# Finding the biaxial strain in the (001) plane at which GaWP (C2) reaches a target volume per atom

Calculations with r2SCAN in VASP are used to locate the biaxial strain in the (001) plane at which GaWP (C2) has a volume per atom of 15.15 Å³, within 0.06 Å³. Calculations are available only at 0, +1.5, +3 and +4.5 %.

At 0 %, the starting point, the value is 14.44 Å³. So far the value is too low. It is known that stretching a crystal usually gives it more volume. The next run accordingly used +3 % and obtained 15.04 Å³. This moved toward the target without reaching it. Continuing in the same direction to +4.5 % gives 15.34 Å³. The neighbouring settings +3 % and +4.5 % give results on either side of 15.15 Å³, both outside the tolerance. No setting in the search satisfies it. The best available is +3 %, with 15.04 Å³, while a linear estimate puts the target at about +3.6 %.